The question now is at which pressure the lattice parameter c of CaY2CrO6 (R-3) reaches 13.3365 Å, to within 0.0300 Å. I answer it with PBEsol calculations in VASP 6.6.1. The runs I have available cover 0, 4, 8 and 12 GPa and nothing in between.

To start, I take 4 GPa and get 13.1232 Å.

So far the result is too low, and I know that pressure usually shortens the lattice parameters. That points me to 0 GPa. It gives 13.3438 Å. This is close enough. The answer is 0 GPa, where the value is 13.3438 Å.